This section describes a search for the biaxial strain in the (0001) plane that brings the Fermi velocity of Fe (hcp) to 3.774 ×10⁵ m/s, within a tolerance of 0.007 ×10⁵ m/s. All runs used PBEsol in Quantum ESPRESSO. Only the settings 0, +0.5, +1 and +1.5 % are accessible in these calculations.

We started at 0 %, which gives 3.795 ×10⁵ m/s.

Because the first run was made at an extreme setting and its value came out too high, the search can move in one direction only. With +1 %, the result is 3.728 ×10⁵ m/s.

Fitting a straight line to the last two points gives an estimate of about +0.31 %. The next run is at the nearest available setting, +0.5 %, and gives 3.762 ×10⁵ m/s.

The target of 3.774 ×10⁵ m/s lies between the results for the neighbouring settings 0 % and +0.5 %, but neither result is within the tolerance. The closest is +0.5 %, with 3.762 ×10⁵ m/s. A straight line between the two results reaches the target at about +0.32 %.